# Control of density in In5Sb2P3 (Cm) by biaxial strain in the (001) plane

This study identifies, by calculation, the biaxial strain in the (001) plane required for the density of In5Sb2P3 (Cm) to equal 5.12 g/cm³ within 0.01 g/cm³. All runs use PBEsol as implemented in VASP 6.6.1. The search is restricted to the discrete settings 0, +1.2, +2.4 and +3.6 %.

An initial run at 0 % yields 5.25 g/cm³. The result to date is too high. It is established that stretching a crystal usually lowers its density, so the search continues with +2.4 %, for which a value of 5.13 g/cm³ is obtained. The result agrees with 5.12 g/cm³ to within the tolerance, so the search ends here, after two runs in total.